A search through crystals of space group R3 that contain oxygen for a specific lattice parameter a

To find which of 14 crystals of space group R3 that contain oxygen has a lattice parameter a of 5.09 Å within 0.03 Å, I calculated the lattice parameter a for one candidate at a time with LDA in GPAW.

For each candidate the mean atomic mass is already available:

| candidate | mean atomic mass (u) |
|---|---|
| Mg2HfTiO6 | 37.1 |
| Y2GaInO6 | 45.8 |
| Zn2GeSnO6 | 41.8 |
| AlGa3O6 | 33.2 |
| Zn4CdSnO6 | 49.1 |
| ZnCdSiGeO6 | 37.4 |
| Mg2SiGeO6 | 24.5 |
| ScAlBi2O6 | 58.6 |
| MgHf2ZnO6 | 54.3 |
| MgZnGe2O6 | 33.1 |
| MgZnSn2O6 | 42.3 |
| Mg2GeSnO6 | 33.6 |
| Cd2GeSnO6 | 51.2 |
| MgZnSi2O6 | 24.2 |

Earlier results for crystals of space group R3 that contain oxygen show that those with a higher mean atomic mass mostly have a larger lattice parameter a. That is a useful guide when choosing the next candidate.

For Zn4CdSnO6, the first one tried, the lattice parameter a is 5.62 Å. That is too high, so the next candidate should have a lower mean atomic mass: Mg2SiGeO6, with 24.5 u. It gives 4.83 Å. Fitting a straight line to the last two results gives a mean atomic mass of about 32.6 u. The remaining candidate closest to that is MgZnGe2O6 (33.1 u), and it comes out at 4.93 Å. A linear estimate from the last two results suggests a mean atomic mass of about 46.9 u. Among those left, Y2GaInO6 is closest with 45.8 u. Its result is 5.44 Å. Drawing a straight line through the last two points, the target sits near a mean atomic mass of 37.1 u. The closest remaining crystal is Mg2HfTiO6, at 37.1 u, which gives 5.13 Å. Too high. A lower mean atomic mass should help, so Mg2GeSnO6 is next, with a mean atomic mass of 33.6 u, and it gives 5.08 Å. So this crystal is the one, found after six runs.